### Volume per atom of KZr2BiO6 (C2/m) as a function of biaxial strain in the (010) plane

At which biaxial strain in the (010) plane does KZr2BiO6 (C2/m) reach a volume per atom of 18.461 Å³, within 0.030 Å³? This is determined by calculations with r2SCAN in the unnamed plane-wave code. Runs exist for -0.75, 0, +0.75 and +1.5 % only. Other settings are not covered.

A first calculation at 0 % gives 18.285 Å³. +1.5 % is chosen next. The value so far is too low, and stretching a crystal usually gives it more volume. The run with +1.5 % gives 18.637 Å³.

Fitting a straight line to the last two results puts the target near +0.75 %. The run at +0.75 %, the closest available setting, gives 18.461 Å³. This value meets the target within the tolerance, and the search is finished after three runs.